I looked for a crystal among 8 crystals of four elements with a formation energy of −1.87 eV/atom, give or take 0.09 eV/atom. Each candidate was calculated in turn with r2SCAN in VASP. Earlier calculations already give the mean nearest-neighbour distance for all candidates. Here they are:

<table>
<tr><th>candidate</th><th>structure</th><th>mean nearest-neighbour distance (Å)</th></tr>
<tr><td>AlGaIn2As4</td><td>P-4m2</td><td>2.5153</td></tr>
<tr><td>InAg3Au3Sn</td><td>P-6m2</td><td>2.9240</td></tr>
<tr><td>ScFeAu2O4</td><td>C2/m</td><td>2.0546</td></tr>
<tr><td>SrLaZr2O6</td><td>I-42m</td><td>2.2028</td></tr>
<tr><td>Mg2Hg2Te3S</td><td>Pmm2</td><td>2.6548</td></tr>
<tr><td>AlGa3InP5</td><td>R3m</td><td>2.3747</td></tr>
<tr><td>MgZnGe2O6</td><td>Cm</td><td>1.8251</td></tr>
<tr><td>BaSnB2O6</td><td>R-3</td><td>1.5814</td></tr>
</table>

Earlier results for crystals of four elements show that those with a larger mean nearest-neighbour distance mostly have a higher formation energy. I used this to guide the choice. For AlGa3InP5, the first one I calculated, the formation energy is −0.51 eV/atom. To bring the value down I chose MgZnGe2O6, with a smaller mean nearest-neighbour distance (1.8251 Å). It gives −1.89 eV/atom. That matches the target of −1.87 eV/atom within the tolerance, so this crystal is the one, found after two runs.